The aim was a density of 5.86 g/cm³ for MgZnSn4O10 (Amm2), to within 0.01 g/cm³, by adjusting the biaxial strain in the (001) plane. The calculations used PBEsol in VASP. No settings other than -2, -1, 0, +1 and +2 % can be used for the runs.

At 0 %, the calculation gives 5.72 g/cm³. Because stretching a crystal usually lowers its density, and the current value is too low, the appropriate next step is -2 %. The run there gives 5.86 g/cm³. With the result inside the tolerance, the search stops at this point.